Reaching a target volume per atom in Te2H3C4NO (P-1) by adjusting the pressure

This section asks what pressure brings the volume per atom of Te2H3C4NO (P-1) to 14.53 Å³. A tolerance of 0.20 Å³ applies, and the calculations use r2SCAN+D3(BJ) in the unnamed code. Calculations are available only at 0, 2, 4 and 8 GPa.

The initial run is made at 8 GPa and gives 11.10 Å³. So far the value is too low. The relevant fact is that pressure lowers the volume per atom. Accordingly, 2 GPa is tried next. Its result is 12.79 Å³. The right direction is now known, but more is needed. The next run at 0 GPa gives 14.61 Å³. The target of 14.53 Å³ is thus met within the tolerance. The search ends after three runs.